Question: which of 13 crystals of four elements reaches a Young's modulus of 134.7 GPa, within 10.0 GPa? I compute candidates one by one using PET-OMat-S in UPET 0.3.1. Earlier calculations give the mean nearest-neighbour distance of each candidate:

| candidate | structure | mean nearest-neighbour distance (Å) |
|---|---|---|
| Al5NiCuRu3 | Pm | 2.54 |
| Al2Ga2Bi3As | Fmm2 | 2.62 |
| RuMoTe2Se2 | P2/m | 2.56 |
| TiNb4CN4 | C2/m | 2.15 |
| Fe2CoNi8Pt | Amm2 | 2.47 |
| La2Zn3Ni4Ge3 | P6/mmm | 2.63 |
| Hf2Ti3B2C3 | Cm | 2.21 |
| Zn6Te3Se2S | P3m1 | 2.51 |
| Ta3Nb3AsP5 | Cm | 2.55 |
| Ni2PtIrSi4 | Pm | 2.34 |
| Nb3Co6PtW3 | Cm | 2.50 |
| AlGaB2N4 | Pm | 1.65 |
| MgPb2SeS2 | P-3m1 | 2.87 |

Guide for the choice: in earlier results for crystals of four elements, crystals with a larger mean nearest-neighbour distance have mostly had a lower Young's modulus.

I start with Fe2CoNi8Pt, which gives 230.9 GPa. The result is above the target. Next is MgPb2SeS2, whose mean nearest-neighbour distance is larger at 2.87 Å. It gives 75.0 GPa. The linear estimate from the last two runs is a mean nearest-neighbour distance near 2.72 Å. The closest remaining candidate is La2Zn3Ni4Ge3, at 2.63 Å. It gives 112.5 GPa. Fitting a straight line to the last two results gives a mean nearest-neighbour distance of about 2.49 Å. The nearest candidate left is Nb3Co6PtW3, at 2.50 Å, which gives 266.7 GPa. From a straight line through the two latest results, the target lies near a mean nearest-neighbour distance of 2.61 Å. Al2Ga2Bi3As, with 2.62 Å, is closest and gives 61.0 GPa. A linear estimate places the target at about 2.58 Å in mean nearest-neighbour distance. Among the remaining crystals, RuMoTe2Se2 (2.56 Å) is nearest. Its result is 137.2 GPa. This is the crystal I was looking for, so the search ends here.